We search among 13 crystals of four elements for one with an elastic constant C11 of 130 GPa within 10 GPa, computing one candidate after the other with PET-OMat-S in UPET 0.3.1.

Earlier calculations supply the volume per atom for all candidates. We list them in the table below.

```
candidate   structure  volume per atom (Å³)
VCuGe2O6           R3                10.399
CoAgAu4Sn6       P3m1                22.596
TaCr2CN2         P3m1                 9.164
Be2HgTe2S        P3m1                23.721
Zn2HgTe2S        P3m1                28.628
NaLiCu2Te2      P-3m1                21.252
Li2NiCuO4       I-4m2                 8.655
CrAlInCu         P4mm                15.398
MgHf2IN3       P4/mmm                15.134
Cd4TeSeS2        P3m1                29.489
CdPb4Te4S         R3m                32.288
BaSrTa2O6      P4/mmm                13.740
ZnAlPS            R3m                20.527
```

Earlier results for crystals of four elements show that those with a larger volume per atom mostly have a lower elastic constant C11. We use this to guide the choice. The search begins with CoAgAu4Sn6 and obtains 86 GPa. Too low, so we turn to a smaller volume per atom and pick ZnAlPS (20.527 Å³). The result is 135 GPa. The result satisfies the target 130 GPa, so the search ends here. It takes two runs.